**Choosing the biaxial strain in its plane at which WMoSe4 (single layer) attains a required minimum direct gap**

For WMoSe4 (single layer), which biaxial strain in its plane gives a minimum direct gap of 1.502 eV, within 0.020 eV? We answer this with calculations in VASP 6.6.1, using r2SCAN. Runs are possible at 0, +1, +2 and +3 % and at no other settings.

We begin at 0 %, which gives 1.557 eV. With the first setting already at the limit of the range and its result too high, every remaining candidate lies on one side. Next in line is +2 %, with a result of 1.364 eV.

Drawing a straight line through the last two results, we expect the target at about +0.6 %. The nearest setting we can use is +1 %. It gives 1.459 eV. Since 0 % and +1 % are adjacent settings whose results lie on opposite sides of 1.502 eV, and neither is close enough, no setting satisfies the tolerance. The best available is +1 %, which gives 1.459 eV. Linear interpolation suggests the target would lie at about +0.6 %.